Screening films that contain scandium for a target band gap

This search covers 12 films that contain scandium, and the aim is a band gap of 1.51 eV within 0.06 eV. Candidates are calculated one by one with r2SCAN in VASP. From earlier calculations, the mean nearest-neighbour distances of the candidates are as follows.

| candidate | crystal structure | film | mean nearest-neighbour distance (Å) |
|---|---|---|---|
| ScInN2(010) | Pmc2_1 | 18.3 Å | 2.097 |
| YScInN3(100) | C2/m | 14.7 Å | 2.213 |
| Sc5GaN6(010) | C2/m | 4.7 Å | 2.160 |
| Sc2SeC(11-20) | R3m | 5.6 Å | 2.221 |
| YSc2AlInN5(010) | Imm2 | 6.9 Å | 2.190 |
| Sc4AlN5(010) | Immm | 8.9 Å | 2.150 |
| SrScSi4(100) | I-4m2 | 8.4 Å | 2.522 |
| YScN2(100) | P4/nmm | 6.7 Å | 2.161 |
| Sc3AlN4(11-20) | R-3m | 6.2 Å | 2.000 |
| ScAl2GaO6(10-10) | P-3m1 | 8.2 Å | 1.857 |
| ScNiSb(110) | half-Heusler | 4.3 Å | 2.429 |
| Sc2Al(10-10) | P6_3/mmc | 12.6 Å | 2.881 |

Guiding the choice is a trend seen in earlier results for films that contain scandium, where a larger mean nearest-neighbour distance mostly goes with a smaller band gap.

1. Starting with SrScSi4(100), the calculation gives 0.00 eV.
2. Since the result is below the target, the next candidate has a smaller mean nearest-neighbour distance. The choice is ScInN2(010) (2.097 Å), which gives 1.49 eV.

Thus the crystal being looked for is found after two runs.